We looked for the strain along [001] under uniaxial stress at which the mean nearest-neighbour distance of FeSi (P2_13) comes to 2.3258 Å, give or take 0.0020 Å. All runs were done with CHGNet 0.3.0 in the chgnet package. Runs exist for 0, +0.8, +1.6 and +2.4 % and for no other settings.

Starting at 0 %, we get 2.3412 Å.
An extreme setting was tried first. The value there is too high. Only one direction is left open. Setting +1.6 % is run next. It yields 2.3287 Å.
Since the last step helped but not enough, we push on to +2.4 %, which gives 2.3207 Å.
Between the neighbouring settings +1.6 % and +2.4 % the result passes the target of 2.3258 Å, but both miss it by more than the tolerance. So no setting fits. The closest one is +1.6 %, with 2.3287 Å, and a straight line between the two results crosses the target at about +1.89 %.

Below is every run from this entry, sorted by when it was made.

```
strain (%)  mean nearest-neighbour distance (Å)
0                                        2.3412
1.6                                      2.3287
2.4                                      2.3207
```